A search is made among 12 crystals with the zinc-blende structure for a shear modulus of 139.85 GPa, within 4.00 GPa. One candidate at a time is calculated, with PET-OMAD-S in UPET.

Values of volume per atom from earlier calculations are given for each candidate in the table below.

```
candidate  volume per atom (Å³)
CdS                        24.7
InAs                       28.3
BAs                        13.6
GaAs                       22.7
BeTe                       22.1
PdTe                       26.6
BSb                        17.8
AlSb                       29.2
BaO                        25.7
AlAs                       22.9
PtGe                       21.3
BeO                         6.9
```

The choice was guided by earlier results for crystals with the zinc-blende structure: where the volume per atom is larger, the shear modulus is mostly lower.

1. The first candidate is AlAs, with a shear modulus of 36.54 GPa.
2. The value lies below the target. A smaller volume per atom is therefore sought, and BeO, at 6.9 Å³, gives 142.25 GPa.

The search is complete after two runs: BeO gives 142.25 GPa.